Among 14 crystals that contain sulfur, we look for one with an effective hole mass of 1.37 mₑ, to within 0.04 mₑ. Each candidate is calculated in turn with PBE+D3, using CP2K. The geometry of each crystal comes from an earlier relaxation with PBE+D3(BJ).

The following table lists the minimum direct gap for each candidate, taken from earlier calculations.

\begin{tabular}{lr}
\hline
candidate & minimum direct gap (eV) \\
\hline
Sb4S4I3Br (Pm) & 1.46 \\
SnS2 (CdI2 type) & 1.63 \\
In6Se5S (Cm) & 0.32 \\
Sn4Se7S (Pm) & 0.55 \\
Ga3InS4 (P3m1) & 1.18 \\
Ag2SO4 (Fddd) & 1.44 \\
GaInSeS (R3m) & 0.76 \\
In2SeS (R3m) & 0.46 \\
SnSeS (Cm) & 0.84 \\
SiS2 (P2\_1/c) & 3.13 \\
SbSBr (Pnma) & 1.76 \\
Sn3Se5S (P3m1) & 0.81 \\
Ga8Te3Se3S2 (Cm) & 0.59 \\
Al2SeS (P-6m2) & 2.34 \\
\hline
\end{tabular}

In earlier results for crystals that contain sulfur, the minimum direct gap and the effective hole mass mostly rise together: a larger minimum direct gap tends to come with a larger effective hole mass. This informs which candidate we take.

1. The first candidate is Sb4S4I3Br, and its effective hole mass comes out as 1.01 mₑ.
2. The result falls short of the target. Next comes Al2SeS, with a larger minimum direct gap of 2.34 eV, and it gives 0.50 mₑ.
3. With Al2SeS, the value went the wrong way despite the rule of thumb. Evidently the minimum direct gap is not the only factor, and the search goes on. We are below the target, so we move to a larger minimum direct gap and take SiS2 (3.13 eV). The result is 1.38 mₑ.

So this is the crystal in question, and no further candidates need to be checked.